The question here is which of 10 crystals of space group P4/nmm has a maximum zone-centre phonon frequency without LO shift of 390.5 cm⁻¹, within 10.0 cm⁻¹, where the maximum zone-centre phonon frequency without LO shift is calculated with PET-OMat-S in UPET 0.3.1 one candidate at a time. We start from the mean nearest-neighbour distance of each candidate, which earlier calculations provide, as shown in the following table.

```
candidate  mean nearest-neighbour distance (Å)
SrMnP2                                  2.5719
SmPTe                                   2.9949
NaZnSb                                  2.9453
YMnC                                    2.2569
MnCdSb2                                 2.9170
NaCuSe                                  2.7027
NaAgSe                                  2.8771
HfNbN                                   2.1916
NaAuSe                                  2.9146
LiAlGe                                  2.6292
```

The choice is guided by a pattern seen in earlier results for crystals of space group P4/nmm: a larger mean nearest-neighbour distance mostly comes with a lower maximum zone-centre phonon frequency without LO shift. The search begins with SmPTe, at 259.2 cm⁻¹. Below target. A candidate with a smaller mean nearest-neighbour distance is taken: NaCuSe, mean nearest-neighbour distance = 2.7027 Å, giving 176.5 cm⁻¹. For NaCuSe the result went away from the target despite its mean nearest-neighbour distance, a reminder that the rule of thumb is only rough. The search continues. Because the result is too low, we choose YMnC next, whose mean nearest-neighbour distance of 2.2569 Å is smaller. Its value is 527.2 cm⁻¹. Because the result is too high, we choose SrMnP2 next, whose mean nearest-neighbour distance of 2.5719 Å is larger. Its value is 387.5 cm⁻¹. With this result the search is complete, as this crystal is the one we set out to find.